One candidate at a time, the electron affinity is calculated with WC in GPAW until one of 13 films that contain arsenic gives 3.227 eV within 0.080 eV. Before these calculations, each structure was relaxed with r2SCAN. Known band gap per candidate, taken from previous calculations:

```
candidate	crystal structure	film	band gap (eV)
Ga2InAs2P(100)	Imm2	8.1 Å	1.15
ZnSnAs2(110)	I-42d	10.3 Å	0.30
In3AsP2(11-20)	P3m1	8.4 Å	1.09
CdPbAsP(010)	Cc	12.9 Å	0.27
Ga5As2P3(100)	C2	17.5 Å	1.05
BeSiAs2(110)	I-42d	7.5 Å	0.50
Tl3AsSe2S(010)	Cm	9.6 Å	1.28
Sr3As4(010)	Fdd2	13.3 Å	0.66
CaBe2As2(11-20)	P-3m1	3.9 Å	2.16
GaIn2SbAs2(010)	Imm2	12.9 Å	0.49
Ga5Sb3As2(100)	Imm2	4.2 Å	1.22
In2AgAsSe2(100)	I-4m2	4.3 Å	0.28
B3AsP2(11-20)	P3m1	9.8 Å	0.43
```

The choice of candidate relies on earlier results for films that contain arsenic, in which a larger band gap mostly came with a smaller electron affinity. Run 1: Ga5As2P3(100). Result 3.705 eV. The result is too high. The next candidate is Tl3AsSe2S(010), with a larger band gap of 1.28 eV. It gives 3.281 eV. That matches the target within tolerance. The search ends with this crystal.